At what pressure is the mean nearest-neighbour distance of Cr2MoO9 (P4/mmm) equal to 1.7863 Å, within 0.0010 Å? We settle this with PET-MAD-S 1.6 calculations in UPET 0.3.1. Keep in mind that the runs are limited to 0, 2.5, 5 and 10 GPa.

Our first calculation is at 0 GPa, and it gives 1.8129 Å. We are too high at the moment. Recall that pressure usually brings the atoms closer together. Following that, we try 2.5 GPa next, which gives 1.8059 Å. From a linear estimate, the target should lie near 9.5 GPa. The closest setting available is 10 GPa, giving 1.7866 Å. That is within the tolerance, so the search ends here after three runs.